Finding the share of Al replaced by Fe that gives Al4NiIr2Ru (R-3m) the wanted distance to the site's neighbours

We want the share of Al replaced by Fe at which Al4NiIr2Ru (R-3m) has a distance to the site's neighbours of 2.570 Å, within 0.001 Å. The calculations for this are done with PBEsol in the unnamed code. One practical point before we go on: calculations can be done only at 0, 3.57, 6.25 and 25 %.

We start at 6.25 % and get 2.567 Å. The result is too low, but a single run does not show which way to move. A second run at 0 % gives 2.572 Å. A linear estimate based on the last two runs points to about 2.5 %. At 3.57 %, the nearest available setting, the result is 2.570 Å. Good, that lies within the tolerance of the target value. The search ends here.

The table below lists every run described above, in the order in which it was made.

| share replaced (%) | mean distance to neighbours (Å) |
|---|---|
| 6.25 | 2.567 |
| 0 | 2.572 |
| 3.57 | 2.570 |